### Finding the biaxial strain in the (001) plane at which Ag2Se (antifluorite) reaches a target in-plane stress

The aim of this numerical experiment is to find the biaxial strain in the (001) plane at which the in-plane stress of Ag2Se (antifluorite) reaches -0.22 GPa, within 0.03 GPa, using PBE calculations in GPAW. Runs are available at -2.4, -1.2, +1.2 and +2.4 % and at no other setting.

Starting at -1.2 %, we obtain -0.09 GPa. As the current result is too high and more stretching needs more tensile stress, the search continues on the side this indicates, with -2.4 %. That run gives -0.23 GPa. With this value inside the tolerance, the search is complete after two runs.